This entry determines the thickness of a film with (100) faces at which the mean nearest-neighbour distance of TiTa2Nb2N5 (C2/m) reaches 2.0507 Å, within 0.0030 Å, using MACE-MPA-0 calculations in MACE. The data cover the settings 3.5, 6.9, 10.4 and 13.9 Å and no others.

At 10.4 Å, the starting point, the result is 2.0952 Å. Since one run cannot show the direction, a second is made at 13.9 Å after this high value. It returns 2.1070 Å. The last step went the wrong way, so the next run is on the other side, at 6.9 Å. It gives 2.0787 Å. The direction was right but the step too small. At 3.5 Å, further on, the result is 2.0512 Å. The search is complete after four runs, since the result lies within the tolerance.

The table below gives every run in the sequence in which it was performed.

| thickness (Å) | mean nearest-neighbour distance (Å) |
|---|---|
| 10.4 | 2.0952 |
| 13.9 | 2.1070 |
| 6.9 | 2.0787 |
| 3.5 | 2.0512 |